**Selection of crystals that contain aluminium by minimum direct gap**

The aim is to identify, among 11 crystals that contain aluminium, a crystal with a minimum direct gap within 0.1 eV of 0.8 eV. The minimum direct gap is obtained with r2SCAN in VASP for a single candidate at a time. For each of the candidates, the mean nearest-neighbour distance is already known from previous calculations and is shown below.

```
candidate	mean nearest-neighbour distance (Å)
InAlN2 (I-42d)	1.9639
Sc2AlGaS6 (Cm)	2.3815
GaAl3N4 (Cc)	1.8918
AlIn2P3 (P3m1)	2.4544
AlB2N3 (Cmc2_1)	1.6088
GaAl3N4 (Cm)	1.8934
Al3Ga2InSb6 (Pm)	2.6754
Al4SbP3 (R3m)	2.3999
Al2GaInP4 (P-4m2)	2.3934
Al2Sn2O7 (C2/m)	1.8086
LiAlSn2O6 (Pmm2)	1.9455
```

The selection is guided by a trend found earlier for crystals that contain aluminium: those with a larger mean nearest-neighbour distance tend to have a smaller minimum direct gap.

1. The search begins with AlIn2P3. Its minimum direct gap is calculated to be 1.7 eV.
2. As the result exceeds the target, the next candidate should have a larger mean nearest-neighbour distance. Al3Ga2InSb6, with 2.6754 Å, gives 0.8 eV.

This crystal therefore meets the requirement, and the search ends.